Here the task is to find, among 11 crystals of three elements, a crystal whose bulk modulus is 214.07 GPa, with a tolerance of 7.00 GPa. Each candidate is calculated separately with PET-OMat-S, running UPET 0.3.1.

For each candidate the mean nearest-neighbour distance is already available from earlier calculations. I list them here.

| candidate | structure | mean nearest-neighbour distance (Å) |
|---|---|---|
| Zr3Ti5N4 | Amm2 | 2.13 |
| Ge5SnPb4 | Imm2 | 2.75 |
| CaMn3Te4 | P-3m1 | 2.93 |
| LiNi2Ge | Heusler | 2.45 |
| NbIn2Ni9 | P4/mmm | 2.59 |
| VWO5 | Pmma | 1.91 |
| Cu2AgSn | Pmm2 | 2.75 |
| W2MoSi6 | Immm | 2.61 |
| V2SiGe3 | Amm2 | 2.63 |
| Li2Pd7Pt7 | C2 | 2.74 |
| TaNbSi2 | P4/mmm | 2.58 |

I rely on a pattern seen earlier for crystals of three elements: those with a larger mean nearest-neighbour distance mostly show a lower bulk modulus.

I start with TaNbSi2, whose bulk modulus comes out at 144.56 GPa. The value falls short, so I look for a smaller mean nearest-neighbour distance and pick Zr3Ti5N4, at 2.13 Å. Its result is 182.67 GPa. That is too low, so I turn to a crystal with a smaller mean nearest-neighbour distance: VWO5, at 1.91 Å. It gives 215.83 GPa. That is within the tolerance, so this is the crystal I was looking for.